Which of 10 crystals that contain hafnium has a band gap of 2.22 eV within 0.10 eV is determined by PBE calculations in CP2K, one candidate at a time. The calculations use structures relaxed with PBEsol.

The table lists the known mean atomic mass of every candidate.

| candidate | mean atomic mass (u) |
|---|---|
| ZrHfMo2C4 (C2/m) | 63.71 |
| HfWO4 (Cmmm) | 71.05 |
| Hf3Si3N8 (Pm) | 52.27 |
| Hf4CN2 (Cmme) | 107.71 |
| Ba3HfSn2O9 (Cmmm) | 64.79 |
| HfC (P6_3/mmc) | 95.25 |
| HfSi4GeN8 (I-4) | 33.97 |
| Ca2Mg2ScHfGe4 (Amm2) | 64.27 |
| HfTi3O8 (I-42m) | 37.51 |
| HfSi3O8 (R3m) | 32.56 |

The choice is guided by earlier results for crystals that contain hafnium: where the mean atomic mass is higher, the band gap is mostly smaller.

First, HfSi4GeN8 is calculated: 2.54 eV.

To lower the result, Hf3Si3N8 is chosen for its higher mean atomic mass of 52.27 u. It gives 2.26 eV.

The result is within tolerance, and the search ends with this crystal after two runs.